# Which strain along [0001] under uniaxial stress gives TiO2 (P3_121) the volume per atom I wanted

At what strain along [0001] under uniaxial stress does TiO2 (P3_121) reach a volume per atom of 19.598 Å³, within 0.010 Å³? I worked it out with MACE-MPA-0 calculations in MACE. For this I'm restricted to runs at -1.5, -0.75, 0, +0.75 and +1.5 %.

I started at 0 % and got 19.719 Å³. At this point the value is too high. Since stretching a crystal usually gives it more volume, I moved to −0.75 %, which gave 19.660 Å³.

From a linear estimate on the last two runs, the target should be at about −1.54 %. I went with −1.5 %, the nearest option, and it gives 19.602 Å³. This is close enough to 19.598 Å³, so no further runs were needed.